I am looking for the biaxial strain in the (010) plane at which the band gap of AlIn3AsP3 (Cm) comes to 0.49 eV (within 0.02 eV), using PBEsol in the unnamed code. I can only run calculations at the following settings: -1.2, 0, +1.2 and +2.4 %.

My first calculation was at −1.2 %. The result is 0.93 eV. Since the first value, taken at one end of the available settings, was too high, the remaining candidates all lie on a single side. Next comes +1.2 %, and it gives 0.70 eV.

From a straight line through the two most recent points, the target should be near +3.4 %. Running at +2.4 %, the closest available setting, gives 0.50 eV. With that, the target of 0.49 eV is met within the tolerance, after three runs in total.